The task is to pick, from 16 crystals that contain titanium, a crystal whose density is 4.95 g/cm³, within 0.20 g/cm³. The density is computed with PET-MAD-S 1.6 in UPET, one candidate after another.

For each candidate, the known mean atomic mass is given in the following table.

```
candidate,mean atomic mass (u)
SrZrTiPbO6 (Pmm2),53.0
TiWO4 (P2_1/c),49.3
Ti3AlC2 (P6_3/mmc),32.4
Li4Ti2SiGeO10 (P-4m2),21.3
TiNbN2 (P4/nmm),42.2
TiMo3 (Immm),83.9
Ti4Al3 (P6/mmm),38.9
Ti2MoSi2C5 (R3m),30.8
Li8TiO6 (P6_3cm),13.3
Ti2Si3C5 (R3m),24.0
TiPdSi2 (P2_1/m),52.6
Ti4InSnC2 (P-6m2),56.1
TiVSiGe (Pm),49.9
Hf2Ti2AlN3 (P-3m1),65.2
Ti3SeS2 (Cm),47.8
ZrTi2TaSi8 (Amm2),49.4
```

Earlier results show that, for crystals that contain titanium, those with a higher mean atomic mass mostly have a higher density. The choice of candidates follows this.

First up is Ti4InSnC2, and its density is 6.22 g/cm³.

That is too high, so the next candidate should have a lower mean atomic mass: Ti3SeS2, with 47.8 u. It gives 5.07 g/cm³.

So this is the one, and the search ends after two runs.